Finding the biaxial strain in the (100) plane at which SnSiO4 (P2) reaches a chosen density

In this example we ask at which biaxial strain in the (100) plane the density of SnSiO4 (P2) reaches 3.91 g/cm³, within 0.01 g/cm³. We answer the question with calculations using rigid-ion Morse in LAMMPS. The calculations can be carried out only at the following settings: -1.6, -0.8, 0, +0.8 and +1.6 %.

To begin with, we try 0 %, and the result is 3.95 g/cm³. Our result is too high, and we use what is known to decide the next step. As stretching a crystal usually lowers its density, the appropriate setting is +1.6 %. With it we obtain 3.87 g/cm³. Assuming a straight line through the two most recent points, we expect the target at about +0.80 %. The run at +0.8 %, the nearest available setting, gives 3.91 g/cm³. Since this value is close enough to the target of 3.91 g/cm³, the search is complete. It took three runs.